There are 13 crystals of three elements to choose from, and the aim is a maximum zone-centre phonon frequency without LO shift of 115.9 cm⁻¹, within 10.0 cm⁻¹. Each candidate's maximum zone-centre phonon frequency without LO shift is computed separately at the WC level in Quantum ESPRESSO 7.5.

The following table lists the known mean atomic mass of all candidates.

```
candidate              mean atomic mass (u)
HfTeF2 (P4/mmm)                        86.0
KGaIn2 (F-43m)                         84.6
Ca3SiO (Pm-3m)                         32.9
TaAlRu2 (Heusler)                     102.5
NaLiCl2 (P4/mmm)                       25.2
AlInAs2 (P-4m2)                        72.9
TaFeSb (half-Heusler)                 119.5
Hg3PbTe4 (P-43m)                      164.9
Cd2TeS (P-4m2)                         96.1
ScAlO3 (R-3c)                          24.0
ZrFe2Sn (Heusler)                      80.4
YScN2 (P4/mmm)                         40.5
CaMg2Bi2 (P-3m1)                      101.3
```

The choice is guided by earlier results for crystals of three elements, in which the maximum zone-centre phonon frequency without LO shift is mostly lower where the mean atomic mass is higher.

The calculation for ScAlO3, the first candidate, yields 749.7 cm⁻¹.

As the result exceeds the target, the next candidate should have a higher mean atomic mass. Hg3PbTe4, with 164.9 u, yields 121.4 cm⁻¹.

This is the crystal that was sought, and the search ends after two runs.